This section describes a search for the biaxial strain in the (110) plane that brings the volume per atom of Y2Mn2O7 (Fd-3m) to 11.15 Å³, within a tolerance of 0.02 Å³. All runs used PBEsol in VASP. Runs could be performed only at -1, 0, +1 and +2 %.

A first run at 0 % gives 10.88 Å³. Our value is too low. We know that stretching a crystal usually gives it more volume, so the next setting to try is +2 %, and it yields 11.16 Å³. The result falls within the tolerance, which completes the search after two runs.